For TiSi2C3 (P3m1), we look for the biaxial strain in the (0001) plane that brings the band gap to 1.57 eV, allowing a tolerance of 0.01 eV. Each run is an mBJ calculation in VASP. The crystal structures were not relaxed with the same method. That step had already been done with PBEsol. Only the following settings can be computed: -0.75, 0, +0.75 and +1.5 %.

At +1.5 %, the first calculation yields 1.68 eV. Too high at the first, end-of-range setting. That leaves settings on one side only. The next, 0 %, gives 1.61 eV.

By a linear estimate through the last two runs, the target lies near -0.86 %. The run at -0.75 %, the nearest available setting, gives 1.58 eV. With this, the target of 1.57 eV is met within the tolerance, and we stop.